### Ga2PN (P4/mmm): solving for the share of Ga replaced by Al that yields a given density

This search looks for the share of Ga replaced by Al that brings the density of Ga2PN (P4/mmm) to 5.5 g/cm³ within 0.1 g/cm³, using VASP with GAM. Calculations are possible at 0, 25, 50, 75 and 100 %, and at no other settings.

We start at 100 % and get 3.4 g/cm³.

With the first run at the end of the range already too low, every remaining candidate lies on one side. The workflow picks 50 % and obtains 4.5 g/cm³.

The last two results, joined by a straight line, point to about 5 %. Running at the nearest available setting, 0 %, gives 5.5 g/cm³.

Since the value is within the tolerance, the workflow stops at this point.

For reference, here are all of the runs from this section in the order they were made.

| share replaced (%) | density (g/cm³) |
|---|---|
| 100 | 3.4 |
| 50 | 4.5 |
| 0 | 5.5 |